Search over share of P replaced by As for a target lattice parameter c in AlIn4SbP4 (I-4)

This search looks for the share of P replaced by As that brings the lattice parameter c of AlIn4SbP4 (I-4) to 5.98 Å within 0.01 Å. All runs use PET-OMAD-S in UPET 0.3.1. The available settings were limited to 0, 25, 50, 75 and 100 %.

The search begins at 100 %, with a result of 6.08 Å.

Starting at the edge of the range produced a result that was too high. The search therefore continues on the one remaining side with 75 %, for which the calculation gives 6.04 Å.

That step was in the right direction yet too small. Going further, to 50 %, gives 6.00 Å.

The last step went the right way but not far enough, so the next run is at 25 %, further on. It gives 5.95 Å.

No available setting reaches the target of 5.98 Å within the tolerance. It lies between the results for the neighbouring settings 25 % and 50 %, but neither comes close enough. The closest is 50 %, with 6.00 Å, and a straight line between the two results reaches 5.98 Å at about 40 %.